### Screening crystals that contain vanadium for a chosen value of density of states at the Fermi level

Among 10 crystals that contain vanadium, I searched for one with a density of states at the Fermi level of 2.1 states/eV per atom, to within 0.1 states/eV per atom, calculating candidates one by one with PBE in VASP 6.6.1.

From earlier calculations I already have the mean nearest-neighbour distance for every candidate, listed below.

```
candidate    structure  mean nearest-neighbour distance (Å)
TaV2       cubic Laves                               2.6674
VRe2Sn            Ama2                               2.6074
VWN2              P3m1                               2.1159
ZrV2       cubic Laves                               2.7496
VC           rock salt                               2.0789
TaV2RuCN3         P3m1                               2.1056
TiVO4             Cmmm                               1.9367
VN            wurtzite                               1.8680
VWSe4             Cmmm                               2.4830
V3Cu3Sn2         P-6m2                               2.5761
```

In earlier results for crystals that contain vanadium, the mean nearest-neighbour distance and the density of states at the Fermi level mostly rise together, with a larger mean nearest-neighbour distance usually meaning a higher density of states at the Fermi level. This guides my choice.

1. My first calculation is for VWN2. The result is 0.4 states/eV per atom.
2. The result is too low. Next is ZrV2, whose mean nearest-neighbour distance is larger at 2.7496 Å, and it gives 2.1 states/eV per atom.

So this is the one, found after two runs.